At which biaxial strain in the (001) plane does the volume per atom of Cu3SbS4 (I-42m) reach 19.26 Å³, within 0.01 Å³? Calculations with r2SCAN in VASP are used to answer this question. Calculations are available only at the following settings: -0.75, 0, +0.75 and +1.5 %.

At 0 %, the starting point, the calculation returns 19.36 Å³. It is well established that stretching a crystal usually gives it more volume. As the current result was too high, the setting -0.75 % was the sensible next choice, and it returned 19.26 Å³. That is close enough to the target of 19.26 Å³, so the search stops after two runs.